# Choosing among crystals that contain tellurium by maximum zone-centre phonon frequency without LO shift

We have 14 crystals that contain tellurium. We look for one with a maximum zone-centre phonon frequency without LO shift of 653 cm⁻¹, within 20 cm⁻¹. Each candidate is calculated separately with PBE, using VASP. Start with what is known. Earlier calculations give the following bulk moduli for the candidates.

| candidate | bulk modulus (GPa) |
|---|---|
| Ni2PtTeO6 (R3) | 145 |
| CdHg2Te2S (P3m1) | 39 |
| Cd2Hg2TeS3 (P3m1) | 45 |
| Hg4Te3Se (P-43m) | 36 |
| CsKTe3 (Cmc2_1) | 11 |
| Li2PbTeO6 (R3) | 101 |
| Zn5TeC2 (P-62m) | 71 |
| Zn4TeSe3 (P-43m) | 52 |
| Li2SnTeO6 (R3) | 125 |
| Cd4Te2SeS (Pm) | 40 |
| MgZn3Te2S2 (P3m1) | 50 |
| MgHg2Te2Se (P3m1) | 36 |
| MgTe (rock salt) | 47 |
| Zn2HgTe2Se (I-4m2) | 44 |

What do earlier results tell us? For crystals that contain tellurium, the maximum zone-centre phonon frequency without LO shift is mostly higher when the bulk modulus is higher. We pick candidates with this in mind.

1. Start with Hg4Te3Se. Its maximum zone-centre phonon frequency without LO shift is 136 cm⁻¹.
2. We are too low. A crystal with a higher bulk modulus should help. Li2SnTeO6 has 125 GPa and gives 721 cm⁻¹.
3. By a linear estimate, the target needs a bulk modulus of about 115 GPa. The nearest crystal left is Li2PbTeO6, with 101 GPa. Its value is 664 cm⁻¹.

This matches the target of 653 cm⁻¹, so this crystal is the answer.